**Finding the strain along [010] under uniaxial stress that gives Sc2S3 (C2/m) a chosen volume per atom**

We want the strain along [010] under uniaxial stress at which Sc2S3 (C2/m) has a volume per atom of 21.507 Å³, within 0.010 Å³. To find it, runs are made with PBE in Quantum ESPRESSO 7.5. Only the settings -1, -0.5, 0, +0.5 and +1 % are available for calculation.

We begin at 0 %, which gives 21.384 Å³. The value so far is too low. Since stretching a crystal usually gives it more volume, the next setting to try is +0.5 %, which gives 21.445 Å³. From the last two runs, a linear estimate places the target near +1.01 %. The run at +1 %, the nearest available, yields 21.502 Å³. The value lies inside the tolerance, so the search finishes with three runs.